Which of 9 crystals that contain caesium has a Debye temperature of 140.99 K, within 2.00 K? We calculate the Debye temperature one candidate at a time with PET-OMAD-S in UPET.

The table below lists the volume per atom for each candidate, taken from earlier calculations.

```
candidate   structure  volume per atom (Å³)
Cs3Br2Cl        P-3m1                36.638
Cs3NaI4         Pm-3m                51.550
CsNa3I4         Pm-3m                41.233
Cs2CdPbBr6     P4/mmm                36.843
Cs4SnTe3S         R3m                45.540
CsGeCl3           R3m                29.806
CsK3I4          Pm-3m                46.999
Cs2RbCl3        P-3m1                32.290
Cs2AgAsBr6      Fm-3m                31.688
```

Earlier results for crystals that contain caesium show that those with a larger volume per atom mostly have a lower Debye temperature. We use this to guide the choice. The calculation for Cs2AgAsBr6, our first candidate, gives a Debye temperature of 152.03 K. The value is above the target. A larger volume per atom is therefore sought, and Cs3Br2Cl (36.638 Å³) is calculated next, giving 141.76 K. This crystal meets the target, and the search ends after two runs.